# Tuning the density of CoH2O2 (P-3m1) through the biaxial strain in the (0001) plane

The question here is at which biaxial strain in the (0001) plane the density of CoH2O2 (P-3m1) comes to 3.94 g/cm³, to within 0.01 g/cm³. Calculations with optB88-vdW in SIESTA are used to find it. Calculations can be run only at the settings -1.6, -0.8, 0, +0.8 and +1.6 %.

At 0 %, the first calculation yields 3.98 g/cm³. The result is too high. Physics helps with the next choice here: stretching a crystal usually lowers its density. Following this, we move to +0.8 %, which gives 3.95 g/cm³. Since this falls within the tolerance, the search ends after two runs.